For NiPt (R-3m), the thickness of a film with (10-10) faces giving a maximum atomic spin moment of 0.913 μB within 0.006 μB is sought by calculation (PBE, Quantum ESPRESSO). Only the following settings are open for runs: 3.9, 4.7, 5.5 and 6.3 Å.

Starting at 4.7 Å, the result is 0.929 μB. With the value too high and only one run so far, the next run is at 3.9 Å. It gives 0.994 μB.

That step went the wrong way. At 5.5 Å the result is 0.914 μB. That meets the target 0.913 μB within tolerance. Search stopped after three runs.